The question is which of 14 crystals of three elements has a volume per atom of 25.70 Å³, within 0.90 Å³. I calculated the volume per atom with optB86b-vdW in VASP, one candidate at a time.

For each candidate, the mean atomic mass is already available:

```
candidate         structure  mean atomic mass (u)
Ba2AuSb             Heusler                 148.3
H10C15O2                P-1                   8.2
Co2NiSn              P4/mmm                  73.8
Zr2Cu3Ag               P3m1                  80.2
Ga2Ge2Te5             P-3m1                 102.5
TlCoF3               P4/mmm                  64.1
Sc4Te3Se3                C2                  80.0
TiSn3S8                R-3m                  55.0
Zr2FePd3               R-3m                  92.9
Zn2CdO3                Imm2                  48.5
InTlS2                 I222                  95.8
TiSnBr6               Fm-3m                  80.8
CsGaCl3    cubic perovskite                  61.8
Sr2AuSb             Heusler                 123.5
```

Earlier results for crystals of three elements show that a higher mean atomic mass mostly goes with a larger volume per atom, so that's a useful guide for picking the next candidate.

Sr2AuSb comes first, at 29.90 Å³.

Since the result is above the target, I picked a crystal with a lower mean atomic mass, InTlS2 with 95.8 u, and got 25.45 Å³.

It's within the tolerance, so this is the one. Total: two runs.